## Finding a desired band gap among crystals of space group R3c

We search 8 crystals of space group R3c for a band gap of 1.7 eV. The tolerance is 0.1 eV. Candidates are calculated one after the other with PBE in CP2K. The crystal structures were relaxed with r2SCAN beforehand. For each candidate, the known mean atomic mass is given below.

```
candidate  mean atomic mass (u)
MgTiO3                       24
MgSiO3                       20
BiFeO3                       63
AgNbO3                       50
K3SbSe4                      69
TiRuO3                       39
LuGaO3                       59
RuBiO3                       72
```

Among crystals of space group R3c, those with a higher mean atomic mass mostly have a smaller band gap, according to earlier results. The search uses this trend.

First, LuGaO3: the band gap is 3.5 eV. Too high, so a crystal with a higher mean atomic mass is tried: RuBiO3, at 72 u, which gives 0.0 eV. Since this is too low, a crystal with a lower mean atomic mass is taken next: BiFeO3, with a mean atomic mass of 63 u, which gives 1.2 eV. We report a negative result. Based on the data and the selection rule, the sought crystal should have a mean atomic mass from 59 u to 63 u. The remaining candidates all lie outside this interval. BiFeO3 came closest, with 1.2 eV.